The task is to find the biaxial strain in the (010) plane that puts the mean nearest-neighbour distance of Ge2SiN4 (Cc) at 1.762 Å, with a tolerance of 0.002 Å. We calculate with SevenNet-0, using SevenNet. The available settings are -4.5, -3, -1.5 and 0 %. There are no runs at any other setting.

At 0 %, the result is 1.793 Å. Current value: too high. The physics says that stretching a crystal usually moves its atoms apart, so the next setting is −1.5 %, and it yields 1.782 Å.

A linear estimate from the last two runs gives about −4.2 %. The closest available setting is −4.5 %, and it gives 1.762 Å. This lies within the tolerance of the target, and the search is done.